CaMg2Sb2 (P-3m1): adjusting share of Sb replaced by Ge to reach a chosen lattice parameter a

Task for CaMg2Sb2 (P-3m1): tune the share of Sb replaced by Ge until the lattice parameter a hits 4.639 Å, within 0.003 Å. All runs use PET-MAD-S 1.6 in UPET. The only settings we can calculate are 0, 8.33, 16.67 and 25 %.

Starting point 16.67 %. Result: 4.625 Å.

The result lies below the target. To find out which way to go, we run at 8.33 % and get 4.639 Å. This meets the target of 4.639 Å, so no further runs are needed.